The lattice parameter c of BaZrCl2O2 (P4mm) as a function of pressure: locating a target value

We look for the pressure that brings the lattice parameter c of BaZrCl2O2 (P4mm) to 6.86 Å, allowing a tolerance of 0.05 Å. The calculations use PBEsol in VASP. Calculations are available only at 0, 4, 8 and 16 GPa, so the answer has to be one of these settings.

A first calculation at 0 GPa yields 7.80 Å. 8 GPa is the next choice: the value is too high, and pressure usually shortens the lattice parameters. It yields 7.05 Å.

The step helped but was too small, so we continue to 16 GPa and find 6.88 Å. We have thus reached 6.86 Å within the tolerance, and the search finishes here.